### Controlling the density of TiRu (CsCl type) through the pressure

The question addressed here was at which pressure the density of TiRu (CsCl type) would equal 8.910 g/cm³ to within 0.008 g/cm³. It was answered with PBEsol calculations in the unnamed code. The grid of settings comprised 0, 1.5, 3 and 4.5 GPa only.

A first calculation was made at 3 GPa and gave 8.860 g/cm³.
The run so far had given a value that was too low. The next setting, 4.5 GPa, was taken on the side indicated because pressure raises the density. It yielded 8.913 g/cm³.
This lay close enough to the target of 8.910 g/cm³, and the search stopped after two runs.